This search looks for the biaxial strain in the (001) plane at which the Fermi velocity of Co2RhRu (Cmmm) comes to 3.563 ×10⁵ m/s, within 0.004 ×10⁵ m/s. Each run uses PBEsol in GPAW 26.7.0. Only the values -0.8, 0, +0.8 and +1.6 % can be sampled in the calculations.

A first run at +1.6 % yields 3.476 ×10⁵ m/s. Run one used the outermost setting, and the value came out too low. The remaining settings are all on one side. The search moved to 0 %. This run gave 3.535 ×10⁵ m/s. The last two runs, joined by a straight line, point to about -0.76 %. At -0.8 %, the nearest available setting, the result is 3.563 ×10⁵ m/s. This is within the tolerance of the target. The search ends here.